### Finding the share of F replaced by H that gives LiF (rock salt) a specified longitudinal speed of sound

At which share of F replaced by H does the longitudinal speed of sound of LiF (rock salt) come to 7.92 km/s, within 0.09 km/s? Calculations with PET-OMAD-S, carried out in UPET, are used to answer this. Only the settings 0, 33.3, 50, 83.3 and 100 % are available for the runs.

The search begins at 0 %, where the result is 7.71 km/s.

The first run, at the extreme setting, gave a value that was too low, which leaves only one direction open. The run at 33.3 % comes next and yields 7.93 km/s.

This meets the target: at 33.3 %, the result is 7.93 km/s, after two runs in total.

By interpolation between the runs, a value of exactly 7.92 km/s corresponds to about 31.8 %.